# Tuning the band gap of BN (P6_3/mmc) by biaxial strain in the (0001) plane

Calculations with WC in ABINIT are used to find at which biaxial strain in the (0001) plane the band gap of BN (P6_3/mmc) equals 3.384 eV, within 0.007 eV. Before these calculations, the structures were relaxed with a different method, rev-vdW-DF2. Calculations are available only at -1, -0.5, 0, +0.5 and +1 %.

Starting at -1 %, the result is 3.518 eV. The search began at the end of the range of settings, where the result came out too high. This leaves settings on one side only. With 0 % the calculation gives 3.436 eV. A straight line through the last two runs reaches the target at about +0.63 %. The nearest available setting is +0.5 %, which gives 3.399 eV. Going further in the same direction, the next run is at +1 %, which gives 3.363 eV. The settings +0.5 % and +1 % are neighbours, and the target of 3.384 eV lies between their results, yet neither result falls within the tolerance. The closer of the two is +0.5 %, with 3.399 eV. A straight line between the two results would reach the target at about +0.71 %.